**A search of crystals of two elements for a specified band gap**

Which of 10 crystals of two elements has a band gap of 4.7 eV, within 0.2 eV? We calculated the band gap with LAK in VASP, one candidate at a time. Structural relaxation had been carried out beforehand using LDA.

Below, each candidate is listed together with its known mean atomic mass.

| candidate | mean atomic mass (u) |
|---|---|
| Li3Sb (P6_3/mmc) | 35.65 |
| SiO2 (rutile) | 20.03 |
| SiGe (zinc blende) | 50.36 |
| HfO2 (rutile) | 70.16 |
| MnIr (P4/mmm) | 123.58 |
| WAs (I4_1md) | 129.38 |
| CaH2 (rutile) | 14.03 |
| Ta2O5 (C2/m) | 63.13 |
| LiPd7 (Fm-3m) | 93.99 |
| MgH2 (rutile) | 8.77 |

For crystals of two elements, earlier results indicate that the band gap is mostly smaller where the mean atomic mass is higher. The search made use of this relation. The calculation for WAs, taken first, gives 0.0 eV. As the result falls short of the target, we turned to a crystal with a lower mean atomic mass, namely SiGe (50.36 u), which yields 1.1 eV. To raise the result, we selected a crystal with a lower mean atomic mass: MgH2, at 8.77 u. Its calculation yields 4.7 eV. This crystal thus satisfies the target of 4.7 eV within the tolerance and is the one sought.